Screening crystals that contain arsenic for a target density

The question was which of these 8 crystals that contain arsenic has a density of 3.768 g/cm³, give or take 0.200 g/cm³. I ran the candidates one by one with PBEsol in VASP 6.6.1.

Each candidate's mean atomic mass was already available:

```
candidate  structure  mean atomic mass (u)
GaB2AsN2        P3m1                  32.4
Ga5Sb4As         I-4                  91.1
LaCrAsO       P4/nmm                  70.5
Si3As3N       P6_3/m                  46.1
Al3SbAs2          Cm                  58.8
CeIrAs      P6_3/mmc                 135.8
AlIn3As4        Pmmm                  83.9
Pb2BiAsO6     P4/mmm                  79.4
```

The choice follows a trend seen for crystals that contain arsenic: where the mean atomic mass is higher, the density is mostly higher too. The first run was for Ga5Sb4As. It gave a density of 5.547 g/cm³. The value was too high, so the next candidate needed a lower mean atomic mass. LaCrAsO has 70.5 u. Its result was 6.569 g/cm³. That didn't follow the rule. The result for LaCrAsO moved away from the target, so more than mean atomic mass matters here. I kept going. As the value is above the target, Si3As3N is chosen next for its lower mean atomic mass of 46.1 u. It yields 3.792 g/cm³. This one fits, so I stopped here.